The strain along [0001] under uniaxial stress at which NiCu2Ag (R3m) attains a chosen transverse strain

We ask at which strain along [0001] under uniaxial stress the transverse strain of NiCu2Ag (R3m) reaches 0.25 %, within 0.05 %, and answer this with MACE-MPA-0 calculations in MACE. Runs are available at -2, -1, +1 and +2 % and at no other settings.

At +2 %, the starting point, the result is -0.44 %. The value so far is too low. Since a crystal that is stretched in one direction usually shrinks across it, the next run moved to -1 %, which gave 0.26 %. This meets the target of 0.25 % within the tolerance, which concludes the search. By interpolation between the runs, the setting for exactly 0.25 % is about -0.96 %.